# Going through crystals of 5 elements to match a band gap

Which of 11 crystals of 5 elements has a band gap of 0.71 eV, within 0.10 eV? To find out, we run r2SCAN+D4 calculations in VASP 6.6.1, one candidate per run. Here is the mean atomic mass of each candidate, which is already known:

| candidate | structure | mean atomic mass (u) |
|---|---|---|
| RbCdCO3F | P-6m2 | 40 |
| NaCdCO3F | P-6m2 | 31 |
| BaLiLaTeO6 | F-43m | 51 |
| KCdCO3F | P-6m2 | 33 |
| AlGaIn2As2P2 | Pmm2 | 67 |
| AlGaIn2Te2Se2 | Pm | 92 |
| BaLaAgTeO6 | F-43m | 61 |
| CsCdCO3F | P-6m2 | 46 |
| Li4H4SeSO10 | P1 | 15 |
| ZnCd2HgSe2S2 | R3m | 89 |
| GaSb3Te2Se2S2 | Cm | 91 |

We can lean on earlier results here. For crystals of 5 elements, a higher mean atomic mass mostly comes with a smaller band gap. Our first calculation is for BaLiLaTeO6, which comes to 4.04 eV. The value is too high. A crystal with a higher mean atomic mass is taken next, AlGaIn2Te2Se2 (92 u), and gives 0.78 eV. So this is the crystal we were looking for.